At which biaxial strain in the (11-20) plane does the mean nearest-neighbour distance of GeTe (R3m) reach 2.8270 Å? We allow a tolerance of 0.0010 Å and find the answer with PBEsol calculations in VASP. The settings available to us are limited to -1.5, -1, -0.5 and 0 %, so the search has to stay within these values.

Our first calculation is at 0 %, and the result is 2.8290 Å. Let us use what we know from physics. The current value is too high, and stretching a crystal usually moves its atoms apart. That points us toward -0.5 %, and the calculation gives 2.8235 Å. The search stops here with no match. A straight line between the results for -0.5 % and 0 % reaches 2.8270 Å at about -0.18 %, but those two neighbouring settings are the nearest we can use, and neither result is within the tolerance. The closer one is 0 %, at 2.8290 Å.